It was to be determined at which biaxial strain in the (001) plane the volume per atom of LaAs (rock salt) comes to 29.5 Å³ within 0.1 Å³. Calculations were performed with GPAW 26.7.0 at the PBE level. Runs are available at -3.6, -2.4, -1.2 and 0 % only.

Initially, 0 % was used, and 29.7 Å³ was obtained. So far the result is too high. It is known that stretching a crystal usually gives it more volume. Accordingly, -2.4 % is chosen as the next setting, and 28.5 Å³ is obtained. As the results at -2.4 % and 0 % enclose the target, a run at -1.2 % was carried out next. The result was 29.1 Å³. Between -1.2 % and 0 %, which are neighbours among the available settings, the target of 29.5 Å³ is passed, but neither of their results falls within the tolerance. The result closest to the target is that of 0 %, with 29.7 Å³. By a straight line between the two results, the target would be reached at about -0.4 %.

In the table below, each run described above is given in the order of execution.

| strain (%) | volume per atom (Å³) |
|---|---|
| 0 | 29.7 |
| -2.4 | 28.5 |
| -1.2 | 29.1 |